## Selecting from crystals that contain aluminium by density

Goal: among 13 crystals that contain aluminium, find one with a density of 2.6 g/cm³ within 0.2 g/cm³. Each candidate is calculated in turn with PBE using VASP.

Known values of mean atomic mass for the candidates are as follows.

| candidate | structure | mean atomic mass (u) |
|---|---|---|
| AlIn3Ni2Cu2 | I4mm | 77 |
| Al3Ga2As3P2 | Imm2 | 51 |
| SrNbAl2O6 | R32 | 33 |
| AlInSbN | Pmm2 | 69 |
| Sc3AlN4 | P4/mmm | 27 |
| TiAl2 | Fddd | 34 |
| Al6P2C3 | R-3m | 24 |
| AlIn2N3 | P6_3mc | 50 |
| Al3SbAs2P2 | Fmm2 | 52 |
| YSc3Al2N6 | Pm | 30 |
| Al3CuPt | P-3m1 | 68 |
| AlRu3 | Immm | 83 |
| Sc2AlInN4 | P-4m2 | 36 |

For crystals that contain aluminium, a higher mean atomic mass has mostly gone with a higher density in earlier results. The choice is guided by that.

A first calculation, for YSc3Al2N6, returns 4.3 g/cm³. Too high. Turning to a lower mean atomic mass, the next candidate is Al6P2C3 (24 u), which gives 2.7 g/cm³. The search ends here, after two runs: this crystal meets the target, 2.6 g/cm³.